The question addressed is at which strain along [001] under uniaxial stress the volume per atom of PtMo (Pmma) comes to 15.055 Å³, within 0.008 Å³. It is answered with PET-MAD-S 1.6 calculations in UPET. The available settings are limited to -1, -0.5, 0, +0.5 and +1 %.

At 0 %, a value of 15.112 Å³ is obtained in the first run. The value obtained so far is too high. Since stretching a crystal usually gives it more volume, -1 % was run next, and 15.030 Å³ was obtained. The last two runs, joined by a straight line, point to about -0.70 %. The nearest setting that can be used is -0.5 %, where 15.071 Å³ is found. Neither -1 % nor -0.5 % gives a result within the tolerance, although the target of 15.055 Å³ lies between them and no setting exists between the two. The best of them is -0.5 %, at 15.071 Å³. A straight line between their results meets 15.055 Å³ at about -0.70 %.